Which of 15 films that contain tellurium attains an ionisation energy of 5.976 eV, within a tolerance of 0.100 eV? Candidates are calculated in turn, at the HSE06@PBE level in GPAW. The calculations start from structures that had been relaxed with PBEsol. The band gap of every candidate is already known from previous calculations. The values are as follows.

```
candidate	crystal structure	film	band gap (eV)
Ge2TeS(11-20)	R3m	6.0 Å	1.0
KAlTe2(101)	I4/mcm	5.3 Å	3.0
Si2Te3O10(001)	–	9 Å, Si at the surface	4.9
Ge4SnTe5(010)	Cm	8.4 Å	0.8
MgZnHgTe3(11-20)	P3m1	9.0 Å	2.2
BeTe(110)	zinc blende	9.9 Å	2.2
Zn2TeSe(11-20)	R3m	6.2 Å	2.4
CaPbTeS(11-20)	–	9 Å, S at the surface	2.1
NaSbTeSe(11-20)	R3m	4.2 Å	2.3
Na2CdSnTe4(100)	I-42m	4.1 Å	2.1
Zn6Te5Se(100)	C2	12.7 Å	2.4
Pb3TeSeS(100)	I4mm	8.7 Å	1.2
Y2TeO6(10-11)	R-3	19.5 Å	4.7
Ge3Sn2Te3S2(010)	Cm	4.1 Å	1.4
HfGeTe4(110)	Cmc2_1	3.8 Å	1.8
```

Earlier results for films that contain tellurium show that those with a larger band gap mostly have a higher ionisation energy, and this guides the choice of candidate. For Pb3TeSeS(100), the first crystal calculated, the ionisation energy is 4.907 eV. The next candidate, Zn2TeSe(11-20), has a larger band gap, namely 2.4 eV, since the last result was too low. Its value is 5.940 eV. The result agrees with the target of 5.976 eV to within the tolerance, so this crystal is the one required.